# Screening crystals that contain scandium by minimum direct gap

We searched 11 crystals that contain scandium for a minimum direct gap of 5.4 eV (tolerance 0.1 eV), calculating one candidate after another with G0W0@PBEsol in VASP 6.6.1. Relaxation of the structures had been done with PBE ahead of these runs.

The mean atomic mass is already known for each candidate:

| candidate | mean atomic mass (u) |
|---|---|
| ScInCu2O4 (P-3m1) | 44 |
| ScTaPd2Sn2 (R3m) | 113 |
| Y2ScInN4 (I-4m2) | 49 |
| YScO3 (P6_3/mmc) | 36 |
| ScAl2GaS6 (R3) | 36 |
| Sc3AlO6 (R3) | 26 |
| ScGaO3 (R32) | 33 |
| Sc2GaInO6 (P-3m1) | 37 |
| ScTaO4 (Cmmm) | 48 |
| ScTlS2 (P6_3/mmc) | 78 |
| ScInO3 (P6_3/mmc) | 42 |

Earlier results for crystals that contain scandium suggest that the minimum direct gap is mostly smaller where the mean atomic mass is higher, and the search uses this as a guide.

First up is Sc2GaInO6: its minimum direct gap comes out at 3.2 eV. The result is below the target, so we moved to Sc3AlO6, whose mean atomic mass is lower at 26 u. It gives 6.8 eV. From the last two runs, a linear estimate points to a mean atomic mass of about 30 u. ScGaO3, with 33 u, is closest among the rest and yields 5.4 eV. This meets the target of 5.4 eV, so it is the crystal in question.